## Target in-plane stress for ScCrMo2 (P2/m): scan of biaxial strain in the (100) plane

At which biaxial strain in the (100) plane does the in-plane stress of ScCrMo2 (P2/m) reach -5.2 GPa within 0.5 GPa? Determined by calculations with PBEsol in VASP. Runs are possible only at -2, -1, +1 and +2 %.

Run 1 at -1 %: -2.4 GPa. As more stretching needs more tensile stress, a value that is too high points to -2 %. That run gives -4.9 GPa. That matches -5.2 GPa within tolerance, and the search stops here, after two runs.